For ZrSi2 (Cmcm), the question was which pressure would bring the volume per atom to 16.66 Å³, within 0.05 Å³. Runs with PBE in the unnamed plane-wave code were made to settle it. The available settings were -2, -1, 0, 0.9, 2.1, 4.5, 9, 15, 22.5 and 30 GPa, and no calculations were made between or beyond them.

At 0 GPa, the first calculation gave 16.80 Å³. At this stage the value was too high. It is known that pressure lowers the volume per atom. The search therefore continued with 4.5 GPa, and the result was 16.24 Å³.

Treating the last two results as lying on a straight line gave an estimate of about 1.12 GPa, so the next run was made at 0.9 GPa, yielding 16.68 Å³. This was within the tolerance of the target, and the search ended after three runs.